Among 13 crystals that contain fluorine, one with a minimum direct gap of 10.3 eV, within 0.3 eV, is sought. Calculations use rSCAN in VASP, one candidate per run. Geometries come from an earlier relaxation with PBEsol. Mean atomic mass is already known for each candidate:

```
candidate    structure  mean atomic mass (u)
CaPdF4          I4/mcm                    37
NbGaF8            Cmmm                    31
KBe2BO3F2         R-3c                    17
Li2PtF6       P4_2/mnm                    36
Ag4Cl3F         P4/mmm                    70
LiF          rock salt                    13
KBe2BO3F2          R32                    17
SnF2          P4_12_12                    52
ScNbF8            Amm2                    29
Sc3C2F           P-3m1                    30
Cs2Pb2Br3F3       Pmm2                    98
Na4AsF            R-3m                    31
Cu2IF             P3m1                    68
```

In earlier results for crystals that contain fluorine, the mean atomic mass and the minimum direct gap mostly move in opposite directions. A candidate with a higher mean atomic mass is therefore expected to have a smaller minimum direct gap.

1. Candidate one, Cu2IF, yields 0.3 eV.
2. The result is below target. Next is LiF, with a lower mean atomic mass of 13 u, giving 10.2 eV.

This is close enough to 10.3 eV. The crystal sought has been found after two runs.